### Locating the pressure at which Al2O3 (R-3c) reaches a set basal-plane lattice thermal conductivity at 300 K

We search for the pressure that brings the basal-plane lattice thermal conductivity at 300 K of Al2O3 (R-3c) to 43.4 W/(m K), allowing 0.4 W/(m K), using PET-OMAD-S+D3(BJ) in UPET. Runs are possible only at 0, 2, 4 and 6 GPa, so the answer is limited to these settings.

A first run at 2 GPa yields 40.6 W/(m K). Too low, but a single run does not tell us the direction. At 4 GPa the result is 43.4 W/(m K). The result is close enough to 43.4 W/(m K), and no further runs are needed.